This entry searches 9 crystals of four elements for one with a formation energy of −1.36 eV/atom, allowing 0.09 eV/atom. I calculate candidates in turn with r2SCAN, using the unnamed code. The following table gives the known mean atomic mass for every candidate.

| candidate | structure | mean atomic mass (u) |
|---|---|---|
| InAuPtSn | P3m1 | 156.40 |
| K2TiWO6 | Amm2 | 40.59 |
| Sc3Al3Ga2Ru | P-62m | 50.70 |
| Sc3Ga4InO12 | C2/m | 36.03 |
| Ga2InAsP2 | Cc | 65.19 |
| HfTaNb4N6 | Amm2 | 67.93 |
| GaBiTeO6 | P312 | 55.81 |
| AlIn3P3N | P3m1 | 59.80 |
| ZrHf2C2N | P-3m1 | 81.04 |

The choice is guided by earlier results for crystals of four elements. In these, crystals with a higher mean atomic mass mostly also have a higher formation energy.

The calculation for Sc3Ga4InO12, the first candidate, gives −2.71 eV/atom.

The result is below the target. I turn to a crystal with a higher mean atomic mass, ZrHf2C2N (81.04 u), which gives −1.43 eV/atom.

The search is complete after two runs, since this crystal is the one that was looked for.